The question is which of 16 crystals of three elements has a formation energy of −2.0160 eV/atom, to within 0.1000 eV/atom. We answer it with SevenNet-l3i5+D3(BJ) calculations in SevenNet 0.13.0, one candidate at a time. The following table gives the volume per atom of each candidate as obtained in earlier calculations.

| candidate | structure | volume per atom (Å³) |
|---|---|---|
| Mg3CdF8 | Pmmm | 12.3 |
| Mg2B2O5 | P-1 | 9.6 |
| Sc4GaN5 | R-3m | 10.9 |
| ScInO3 | Cm | 12.8 |
| MgZn3S4 | Pmn2_1 | 20.2 |
| RbNaO | P4/nmm | 22.8 |
| MgHgS2 | P3m1 | 24.1 |
| ZrHfO4 | P2_1 | 11.7 |
| Al3InO6 | Cm | 10.7 |
| Li8ZrO6 | R-3 | 8.8 |
| SnSiO4 | F222 | 17.3 |
| Ge3SnO8 | C2/m | 10.2 |
| Cu5Cl4F | I4/mmm | 16.0 |
| TiGe3O8 | C2/m | 9.8 |
| MgZn2O3 | Cm | 12.1 |
| HfTi3Se8 | P1 | 20.4 |

In earlier results for crystals of three elements, the formation energy is mostly higher where the volume per atom is larger. This guides which candidate we examine next.

The search begins with HfTi3Se8, which yields −1.0131 eV/atom. This is too high, so we turn to a crystal with a smaller volume per atom: Cu5Cl4F, with 16.0 Å³, gives −0.3431 eV/atom. Here Cu5Cl4F breaks the expected trend, ending further from the target, and volume per atom therefore cannot decide alone. The search continues. Being above the target, this points to a crystal with a smaller volume per atom, and Li8ZrO6, at 8.8 Å³, yields −2.3057 eV/atom. The last two results place the target at a volume per atom of about 9.9 Å³ on a straight line. Nearest among the remaining crystals is TiGe3O8 (9.8 Å³), which gave −2.0307 eV/atom. This crystal therefore matches the target of −2.0160 eV/atom, and the search stops after four runs.